**Search over biaxial strain in the (010) plane for the wanted band gap of Ba2SrTi3O9 (Amm2)**

For Ba2SrTi3O9 (Amm2), we are looking for the biaxial strain in the (010) plane that gives a band gap of 1.998 eV within 0.007 eV. Each run is a PBEsol calculation in VASP. Only -4.5, -3, -1.5 and 0 % are open to us as settings for the runs.

We started at -1.5 % and got 2.019 eV. Since the value is too high and one run can't show the direction, we checked -4.5 % as well, which gives 1.900 eV.

The results at -4.5 % and -1.5 % bracket the target, so we tried -3 % in the middle ground and got 1.984 eV. No setting meets the tolerance. The neighbours -3 % and -1.5 % bracket the target of 1.998 eV, with -3 % nearer at 1.984 eV. Drawing a straight line between their results, we would expect 1.998 eV at about -2.4 %.